We search 10 crystals that contain bismuth for a band gap of 2.4 eV within 0.1 eV, running PBEsol in SIESTA 5.4.2 on one candidate after another.

For each candidate, the volume per atom is known from earlier calculations and appears in the following table.

```
candidate  structure  volume per atom (Å³)
NiRhBiAs        P3m1                 17.62
YScNi2Bi2      P-4m2                 20.79
Ag3Bi2PS6      P-3m1                 20.03
Cd2BiCl          R3m                 33.80
LaAl2BiO6       Imm2                 10.86
ScGaBi2O6        R-3                 12.68
SrFePbBi      I4/mmm                 27.39
Ba2ZnBiP        Ima2                 32.07
Sr2TaBiO6       Pmm2                 16.72
Ba2TaBiO6       C2/m                 15.66
```

Among crystals that contain bismuth, those with a larger volume per atom mostly have a smaller band gap, according to earlier results. We use this to choose the next candidate.

The first calculation, for NiRhBiAs, returns a band gap of 0.0 eV. Below target. Next comes LaAl2BiO6, with a smaller volume per atom (10.86 Å³), and the result is 2.7 eV. The straight line through the two latest results hits the target near a volume per atom of 11.61 Å³. ScGaBi2O6, at 12.68 Å³, is the nearest remaining choice and returns 2.4 eV. This crystal meets the target of 2.4 eV, so the search ends after three runs.